To find the strain along [001] under uniaxial stress at which HfWO5 (Pm) had a density of 7.791 g/cm³, within 0.009 g/cm³, a series of PBEsol calculations was run in the unnamed plane-wave code. Only the settings -1.2, 0, +1.2 and +2.4 % were available for the runs.

The first value obtained, at +1.2 %, was 7.670 g/cm³.

Because stretching a crystal usually lowers its density, and the value obtained so far was too low, the appropriate next setting was −1.2 %. It gave 7.787 g/cm³.

This met the target within the tolerance, which concluded the search.